The goal is a mean nearest-neighbour distance of 1.940 Å for InAlN2 (P3m1), with a tolerance of 0.001 Å, and the setting we vary is the biaxial strain in the (0001) plane. Each run is an r2SCAN calculation in VASP. We can only run the calculation at a fixed set of settings, namely -1.6, -0.8, 0, +0.8 and +1.6 %.

Starting at 0 %, the result is 1.951 Å. The current value is too high. It is known that stretching a crystal usually moves its atoms apart. Following that, the next setting is -0.8 %, with a result of 1.945 Å. Using a straight line through the two latest runs, we'd expect the target at about -1.47 %. We run the nearest setting, -1.6 %, and get 1.940 Å. That meets the target of 1.940 Å within the tolerance. The search took three runs in total.